Selecting among crystals that contain molybdenum by maximum zone-centre phonon frequency without LO shift

The aim is to find, among 14 crystals that contain molybdenum, a crystal whose maximum zone-centre phonon frequency without LO shift comes to 312.54 cm⁻¹ within 20.00 cm⁻¹. The maximum zone-centre phonon frequency without LO shift of one candidate at a time is calculated with PET-MAD-S 1.6+D3(BJ) in UPET 0.3.1. Earlier calculations give the mean nearest-neighbour distance of each candidate, and these values are listed in the following table.

```
candidate   structure  mean nearest-neighbour distance (Å)
MoAsF             R3m                                2.292
TaReMo2S8        Pmm2                                2.405
W3MoTe4Se4       Pmm2                                2.584
WMoSe4          P-6m2                                2.527
Mo2TeSe3         Imm2                                2.555
MoSiN2F4         Amm2                                1.700
MoSeS           P-6m2                                2.464
MoSnS4          P-6m2                                2.500
NbReMoS6           Cm                                2.402
MoGeP2F4         Amm2                                1.894
W2MoSeS5           Cm                                2.416
Na2ZrMoO6          R3                                2.005
W2MoSe2S4          Cm                                2.429
MoTeS             R3m                                2.518
```

In earlier results for crystals that contain molybdenum, a lower maximum zone-centre phonon frequency without LO shift mostly appears together with a larger mean nearest-neighbour distance, and the search used this relation to decide which candidates to calculate. The search begins with WMoSe4, and the calculation gives 354.60 cm⁻¹. The result is too high. A crystal with a larger mean nearest-neighbour distance is chosen next, namely W3MoTe4Se4, with 2.584 Å, and the calculation gives 314.99 cm⁻¹. This crystal is the one that was looked for, and the search stopped here.